Goal: the share of K replaced by Rb that brings the lattice parameter c of KNbO3 (R3m) to 7.02 Å, within 0.01 Å. Each run is a calculation with r2SCAN in the unnamed code. Runs are possible only at the following settings: 0, 33.3, 66.7 and 100 %.

First run: at 66.7 %, the value is 7.07 Å. That is higher than wanted. A second run at 100 %, to find the direction, gives 7.12 Å.

A linear estimate from the last two points puts the target near 33 %. I run at 33.3 %, the closest setting, and get 7.03 Å. This lies within the tolerance of the target, so the search ends here.